Calculations with r2SCAN in VASP 6.6.1 were used to find the strain along [0001] under uniaxial stress that brings the minimum direct gap of Si3N4 (P6_3/m) to 5.20 eV within 0.01 eV. The computed settings are restricted to -0.5, 0, +0.5 and +1 %.

Starting at +1 %, the calculation gives 5.05 eV. An end setting was used first and its value is too low. Only one side is left to search, and +0.5 % comes next, with 5.12 eV. Drawing a straight line through the last two points places the target at about -0.07 %. The run at 0 %, the nearest available setting, gives 5.20 eV. This is within the tolerance, and the search ends after three runs.